The question is which share of Au replaced by Ag brings the density of CdAuSb (half-Heusler) to 7.64 g/cm³, within 0.10 g/cm³. Each run uses PBE in VASP. Runs can be made at 0, 25, 50, 75 and 100 % and at no other settings.

The first run, at 50 %, gives 8.61 g/cm³. This is above the target. To find the direction, a second run follows at 75 %, giving 8.10 g/cm³. A linear estimate from the last two runs puts the target near 98 %. The closest setting, 100 %, yields 7.59 g/cm³. That meets the target of 7.64 g/cm³ within tolerance. The search stops here, after three runs.